Calculations with PBEsol in VASP were used to find the share of Te replaced by Se at which the volume per atom of LiZnPTe4 (I-4) came to 25.635 Å³, to within 0.300 Å³. Runs were available for 0, 50, 75 and 100 %, and only for these.

A first run was made at 100 %. It gave 24.200 Å³.
Next came 50 %, which gave 27.079 Å³. It was chosen because the first run, made at an extreme setting, had given a value that was too low, leaving settings on one side only.
A straight line through the last two runs reached the target at about 75 %. The nearest available setting was 75 %, which gave 25.655 Å³.
Since this met the target within the tolerance, the search was complete after three runs.